## Adjusting strain along [11-20] under uniaxial stress to reach a target volume per atom in Pt4Si3Ge3 (P-6m2)

At which strain along [11-20] under uniaxial stress does Pt4Si3Ge3 (P-6m2) have a volume per atom of 16.866 Å³, to within 0.005 Å³? Calculations with r2SCAN in VASP are used to answer this. At present, the calculations can be carried out at 0, +1, +2 and +3 % only.

The search begins at 0 %, which gives 16.831 Å³. The value so far is too low. Because stretching a crystal usually gives it more volume, the next run uses +2 %, which gives 16.898 Å³. A straight line through the last two runs reaches the target at about +1.0 %. The nearest available setting is +1 %, which gives 16.863 Å³. With this result inside the tolerance, no further runs are needed.